**Screening films that contain bismuth for a given work function**

Using PBE in Quantum ESPRESSO 7.5, calculate the work function of 11 films that contain bismuth one by one until one comes to 3.644 eV within 0.070 eV.

Earlier calculations already give the mean nearest-neighbour distance of every candidate. Listed below.

| candidate | crystal structure | film | mean nearest-neighbour distance (Å) |
|---|---|---|---|
| AlInBi2(11-20) | R-3m | 6.4 Å | 2.93 |
| Ga2InBi3(100) | I-4m2 | 9.3 Å | 2.81 |
| Ba3SrBi2(100) | Immm | 8.0 Å | 3.60 |
| Nb3Mn3Bi2As4(10-10) | – | 9 Å, Bi at the surface | 2.56 |
| K5Ca2Bi3(100) | I4/mmm | 8.5 Å | 3.45 |
| NiPdBi2(11-20) | P-3m1 | 6.4 Å | 2.70 |
| VBiN2F2(010) | Cmmm | 3.8 Å | 1.99 |
| NiBi(10-10) | NiAs type | 14.5 Å | 2.65 |
| CuAuSnBi(11-20) | P3m1 | 4.4 Å | 2.62 |
| YBi(001) | rock salt | 15.8 Å | 3.12 |
| PbBi(110) | P4/mmm | 10.0 Å | 3.40 |

In earlier results for films that contain bismuth, a smaller work function was mostly found together with a larger mean nearest-neighbour distance. This steers the choice.

For VBiN2F2(010), taken first, the calculated work function is 5.177 eV.

Going to a larger mean nearest-neighbour distance because the value is too high: AlInBi2(11-20), mean nearest-neighbour distance 2.93 Å, result 4.040 eV.

A straight line through the last two results puts the target at a mean nearest-neighbour distance of about 3.26 Å. Nearest of those left is YBi(001), at 3.12 Å, and it gives 3.966 eV.

The value is too high, so the next pick has a larger mean nearest-neighbour distance. PbBi(110), with 3.40 Å, gives 3.685 eV.

This crystal meets the target of 3.644 eV. Search ended after four runs.